# Screening crystals that contain antimony for a target mean nearest-neighbour distance

This search covers 12 crystals that contain antimony. We seek a mean nearest-neighbour distance of 2.6772 Å within 0.0500 Å. Each candidate is calculated in turn with rVV10 in the unnamed code.

The table lists the mean atomic mass of each candidate, which is already known.

| candidate | mean atomic mass (u) |
|---|---|
| Sb2As2S3 (R-3m) | 69.93 |
| YPbSbI2 (P-6m2) | 134.33 |
| B3SbN2 (P6_3/mmc) | 30.37 |
| B2SbN (P-6m2) | 39.35 |
| Ga2GeSb2S7 (P3m1) | 56.67 |
| FeSbSe2S2 (P-6m2) | 66.61 |
| GaGe2SbTe2Se3 (P3m1) | 92.10 |
| Bi3SbTe6 (Pm) | 151.43 |
| GeBiSb3Se7 (P3m1) | 99.97 |
| B2SbN (C2/m) | 39.35 |
| Sc5InSbN5 (P3m1) | 44.28 |
| SnBiSbSe4 (R3m) | 109.33 |

Among crystals that contain antimony, those with a higher mean atomic mass mostly have a larger mean nearest-neighbour distance, according to earlier results. The search uses this trend.

The first candidate is FeSbSe2S2. Its mean nearest-neighbour distance comes out at 2.6034 Å. Since this is too low, a crystal with a higher mean atomic mass is taken next: Sb2As2S3, with a mean atomic mass of 69.93 u, which gives 2.7060 Å. The tolerance is met. The search is complete after two runs.